### A chosen shortest interatomic distance for Al2Pt (Fm-3m), reached by varying the pressure

We look for the pressure that brings the shortest interatomic distance of Al2Pt (Fm-3m) to 2.524 Å (tolerance 0.007 Å), calculating with PBE in the unnamed plane-wave code. The available settings are -2, -1, 0, 0.9, 2.1, 4.5, 9, 15, 22.5 and 30 GPa, and no others.

The search begins at 0 GPa, with a result of 2.575 Å. We are too high at the moment. Since pressure usually brings the atoms closer together, 2.1 GPa is the sensible next step. It comes out at 2.561 Å.

A linear estimate from the last two points puts the target near 7.65 GPa. We run the closest available setting, 9 GPa, and get 2.523 Å. Good enough. The search is finished.